Matching a wanted shear modulus among crystals of space group Cm that contain carbon

We look among 11 crystals of space group Cm that contain carbon for a shear modulus of 48.70 GPa, within 8.00 GPa. The shear modulus is computed for a single candidate at a time, using MACE-MPA-0 in MACE.

For each candidate, the formation energy comes from earlier calculations. They are listed here.

```
candidate    formation energy (eV/atom)
TaNb4VC2N4                      −0.7384
Zr2Hf4CN5                       −1.6966
Hf2Ta3NbC6                      −0.7860
Hf7TaC5                         −0.7903
Si11Ge3C2                        0.2024
Si4Sn5C3                         0.4031
Zr2HfMoC2N2                     −0.7596
Si11GeSn2C2                      0.2775
Si5GeSnC3                        0.1573
Hf2Ta3MoC6                      −0.6852
Ge2B12C                          0.1449
```

For crystals of space group Cm that contain carbon, earlier results point one way. When the formation energy is higher, the shear modulus is mostly lower. That helps decide which candidate to try.

1. We start with Si11GeSn2C2. The result is 29.59 GPa.
2. Too low. Ge2B12C has a lower formation energy, namely 0.1449 eV/atom, so it comes next. It gives 69.60 GPa.
3. A linear estimate puts the ideal formation energy at about 0.2142 eV/atom. Among those left, Si11Ge3C2 is nearest with 0.2024 eV/atom. It gives 38.69 GPa.
4. To bring the value up, we need a lower formation energy. Si5GeSnC3 has 0.1573 eV/atom and gives 44.12 GPa.

So the search has found its crystal. It took four runs.